Reaching a target maximum atomic spin moment in MnNiP2S6 (C2) through the biaxial strain in the (001) plane

The question is at which biaxial strain in the (001) plane the maximum atomic spin moment of MnNiP2S6 (C2) reaches 4.28 μB, within 0.01 μB. I answered it with vdW-DF-C09 calculations in SIESTA 5.4.2. Before these calculations, the structures had been relaxed with rev-vdW-DF2. Calculations can only be done at -2.4, -1.2, 0, +1.2 and +2.4 %.

The first run is at +1.2 % and gives 4.25 μB.

That is too low, and one run does not show which way to go, so the second run is at 0 %. It gives 4.22 μB.

The straight line through the two most recent points crosses the target at about +2.4 %. Running at +2.4 %, the nearest option, gives 4.28 μB.

This is close enough to 4.28 μB, and the search ends after three runs.

The runs from the description above, listed in the order they were done:

\begin{tabular}{lr}
\hline
strain (\%) & max. spin moment of an atom (μB) \\
\hline
1.2 & 4.25 \\
0 & 4.22 \\
2.4 & 4.28 \\
\hline
\end{tabular}